The task is to find the shear strain between [1-100] and [11-20] at which HfS2 (CdI2 type) has a mean nearest-neighbour distance of 2.523 Å, to within 0.001 Å. I use PET-OMat-S+D3(BJ) in UPET for the runs. Calculations can be run at 0, +1.2, +2.4 and +3.6 %, but not at values in between or beyond these.

Starting at +1.2 %, I get 2.533 Å. Since the result is too high and one point does not show the direction, I add a run at +2.4 %. It yields 2.528 Å. From the last two runs, a linear estimate gives roughly +3.6 %. I use +3.6 %, as close as the settings allow, and get 2.523 Å. The value is within the tolerance, which completes the search in three runs.